At which pressure does the c-axis Drude plasma energy of Re (hcp) come to 9.063 eV within 0.010 eV? This was determined from a series of r2SCAN calculations performed with the unnamed plane-wave code. Runs are available at 0, 2.5, 5, 7.5 and 10 GPa and at no other settings.

The initial setting of 5 GPa results in 8.960 eV. Since the first value is below the target and its dependence on the setting is not yet known, a second run at 10 GPa was made. The result is 9.066 eV. This lies within the tolerance, and the search ends here. Exactly 9.063 eV would be expected near 9.86 GPa, as estimated by interpolation between the runs.